We search 11 crystals that contain hafnium for one with a formation energy of -1.245 eV/atom, within 0.070 eV/atom. One candidate at a time is calculated with PET-MAD-S 1.6 in UPET.

Each candidate's volume per atom is known from earlier calculations. The values are:

| candidate | structure | volume per atom (Å³) |
|---|---|---|
| Zr2HfTi2N5 | I4/mmm | 11.1 |
| HfZn3AlGa2 | P1 | 17.8 |
| ZrHfNb2Si4 | Pmmm | 16.9 |
| HfZnP2 | R3m | 22.5 |
| HfTaV4 | R-3m | 15.6 |
| Zr2HfTi2NbN6 | Amm2 | 11.1 |
| Hf2NbC2N | I4mm | 11.8 |
| HfTa2NbC4 | Cm | 11.4 |
| HfSi4PbN8 | R3m | 10.5 |
| Zr6Hf2C3N5 | C2 | 12.4 |
| HfTa2Nb4N7 | Cm | 11.0 |

The choice is guided by earlier results for crystals that contain hafnium. In these, the crystals with a larger volume per atom mostly also have a higher formation energy.

First, ZrHfNb2Si4 is calculated. The result is a formation energy of -0.378 eV/atom. The result is above the target. The next choice is a crystal with a smaller volume per atom: Hf2NbC2N, at 11.8 Å³. It gives -1.280 eV/atom. The result lies within the tolerance around the target, which makes this crystal the answer to the search.